Minimum direct gap across crystals of space group C2/m: searching for a target value

Out of 12 crystals of space group C2/m, the goal is one with a minimum direct gap of 1.156 eV, within 0.100 eV. Candidates are calculated one after another with PBE in VASP.

Earlier calculations give the following mean nearest-neighbour distances for the candidates:

| candidate | mean nearest-neighbour distance (Å) |
|---|---|
| YSc6InN8 | 2.25 |
| NaScSn2O6 | 2.04 |
| Mg2Cd3O5 | 2.19 |
| CsRbLu2Se4 | 3.01 |
| Ba2SnPbO6 | 2.24 |
| Sc5Al2N7 | 2.14 |
| YAl3N4 | 2.03 |
| Pb7SeS6 | 3.00 |
| Na2CO3 | 1.69 |
| Zr3Hf2O10 | 2.20 |
| Pb6S5O | 2.84 |
| Cd2P2O7 | 1.68 |

Among crystals of space group C2/m, a larger mean nearest-neighbour distance has mostly gone together with a smaller minimum direct gap in earlier results, and we can use that to pick candidates.

The first candidate is Cd2P2O7, and its minimum direct gap comes out at 3.351 eV.

To bring the value down, the next candidate needs a larger mean nearest-neighbour distance. That is YSc6InN8, with 2.25 Å, which gives 0.427 eV.

The linear estimate through the last two runs is a mean nearest-neighbour distance near 2.11 Å. The best match left is Sc5Al2N7, with 2.14 Å, giving 1.212 eV.

So this crystal is the one, found after three runs.